At what pressure does the volume per atom of Hf3TiO8 (P2/m) reach 12.17 Å³, within 0.02 Å³? Calculations with PBE in GPAW 26.7.0 are used to answer this. Calculations are available only at 0, 1.5, 3 and 6 GPa.

A first calculation at 0 GPa gives 12.33 Å³. So far the value is too high. The next setting, 1.5 GPa, is chosen on the side indicated by the fact that pressure lowers the volume per atom, and it gives 12.24 Å³. From a linear estimate through the last two points, the target lies at about 2.7 GPa. The run at the nearest available setting, 3 GPa, gives 12.16 Å³. This meets the target of 12.17 Å³ within the tolerance, and no further runs are needed.